Here we search for the biaxial strain in its plane that brings the minimum direct gap of BiSbIBr5 (single layer) to 2.51 eV within 0.01 eV, using PBE in VASP 6.6.1. The available settings are 0, +0.75, +1.5 and +2.25 %, and no others can be used for a run.

At 0 %, the starting point, the result is 2.59 eV. With the first run at one end of the range giving too high a value, the search can only continue toward the other end. The next step is +1.5 %, which yields 2.54 eV. Fitting a straight line through the last two results gives about +2.40 %. The next run is at +2.25 %, as close as we can get, and it gives 2.51 eV. With this, we are within the tolerance of the target, and no further runs are needed.